### Searching crystals of space group R-3m for a given minimum direct gap

The question here is which of 8 crystals of space group R-3m has a minimum direct gap of 4.482 eV, within 0.100 eV. We calculate the minimum direct gap one candidate at a time with HSEsol in VASP 6.6.1. These calculations use structures that were relaxed with a different method, PBE.

For every candidate we already know the mean atomic mass, listed below.

| candidate | mean atomic mass (u) |
|---|---|
| CuRhO2 | 49.61 |
| NaYbSe2 | 88.50 |
| MgGeN2 | 31.24 |
| SnPbSe2 | 120.96 |
| TiSn3S8 | 55.04 |
| YAlN2 | 35.98 |
| NaScF4 | 23.99 |
| NaYbTe2 | 112.81 |

Earlier results for crystals of space group R-3m show that those with a higher mean atomic mass mostly have a smaller minimum direct gap, and we use this to guide the choice.

Starting with SnPbSe2, the minimum direct gap is 0.285 eV. As the result falls short of the target, TiSn3S8, with a lower mean atomic mass of 55.04 u, is calculated next and gives 1.340 eV. With the value below the target, MgGeN2 is tried next for its lower mean atomic mass of 31.24 u. The result is 3.875 eV. Linearly, the last two results point to a mean atomic mass near 25.54 u. The closest candidate still open is NaScF4 at 23.99 u, which gives 8.535 eV. After four runs, the picture is this. Based on our results and the rule behind the search, the wanted crystal should have a mean atomic mass between 23.99 u and 31.24 u. When we check the untried candidates, not one of them has a mean atomic mass in that interval. So we close the search without finding it. For reference, the closest value we saw was MgGeN2's, 3.875 eV.